Among 11 crystals that contain magnesium, a crystal with an effective electron mass of 0.341 mₑ, within 0.009 mₑ, is sought. Each candidate is calculated in turn with PBE using the unnamed code. The minimum direct gap of each candidate is known from earlier calculations and is listed below.

| candidate | structure | minimum direct gap (eV) |
|---|---|---|
| MgSiSnO5 | Amm2 | 2.5 |
| MgGa2O4 | Imma | 2.5 |
| Mg6ZnSe7 | R-3m | 1.4 |
| MgZn5S6 | Cm | 2.2 |
| Mg4Zn3O7 | R-3m | 1.9 |
| Mg2ZnCd4HgTe8 | Imm2 | 0.6 |
| MgZnCdTe3 | P3m1 | 1.0 |
| MgSnO2 | Imma | 2.0 |
| MgZn2PbTe4 | P-4m2 | 1.3 |
| MgZn2WO6 | I4/m | 1.7 |
| MgZnSn4O10 | Amm2 | 1.4 |

Among crystals that contain magnesium, those with a larger minimum direct gap have mostly had a larger effective electron mass in earlier results, and the search uses this as a guide.

For MgZnCdTe3, the first candidate, the effective electron mass comes out as 0.099 mₑ.

With the result too low, the search turns to a larger minimum direct gap. MgSiSnO5, with 2.5 eV, gives 0.344 mₑ.

This lies inside the tolerance, which identifies this crystal as the one sought.